For BP (zinc blende), the strain along [111] under uniaxial stress is changed until the volume per atom comes to 11.761 Å³, within 0.010 Å³. Method: TPSS. Program: VASP 6.6.1. Runs are available only at -1, -0.5, 0, +0.5 and +1 %.

The search starts at 0 %. The result is 11.734 Å³. The value so far is too low. Since stretching a crystal usually gives it more volume, the next setting is +0.5 %. It gives 11.784 Å³. The search ends without a match. 0 % and +0.5 % are neighbours, and 11.761 Å³ falls between their results. Neither is close enough. Closest: +0.5 % at 11.784 Å³. Linear interpolation puts the target near +0.27 %.